## Matching a desired band gap within crystals that contain selenium

Among 10 crystals that contain selenium, we seek one with a band gap of 0.911 eV to within 0.080 eV, calculating the band gap with PBEsol+D3 in GPAW 26.7.0 for one candidate at a time. The crystal structures had previously been relaxed with HSE06+D3.

For each candidate, the mean atomic mass is available in advance and is shown below.

```
candidate        mean atomic mass (u)
Se2C (P4_2/mnm)                    57
As2Se3 (C2/m)                      77
Sb3As5Se12 (Pm)                    84
Se2C (rutile)                      57
Se2C (Pnma)                        57
HgSe (Pnma)                       140
Se2C (Cmce)                        57
Se2C (Pa-3)                        57
Ga8Se5S3 (P3m1)                    66
Se2C (Pbcn)                        57
```

The choice of candidates is guided by the observation, from earlier results for crystals that contain selenium, that a higher mean atomic mass tends to coincide with a smaller band gap.

For the first candidate, Se2C (rutile), the calculated band gap is 2.559 eV.

As this exceeds the target, a crystal with a higher mean atomic mass is chosen next: Sb3As5Se12, with 84 u, which gives 0.407 eV.

A linear estimate from the last two results suggests that the target corresponds to a mean atomic mass near 78 u. The nearest remaining candidate is As2Se3, with 77 u, which yields 0.490 eV.

As this falls short of the target, a crystal with a lower mean atomic mass is chosen next: Ga8Se5S3, with 66 u, which gives 1.012 eV.

On the basis of the results obtained and the rule guiding the search, the sought crystal is expected to have a mean atomic mass between 66 u and 77 u. None of the remaining untested candidates falls within this interval, and the search therefore ends without a match after four runs. The closest result was obtained for Ga8Se5S3, at 1.012 eV.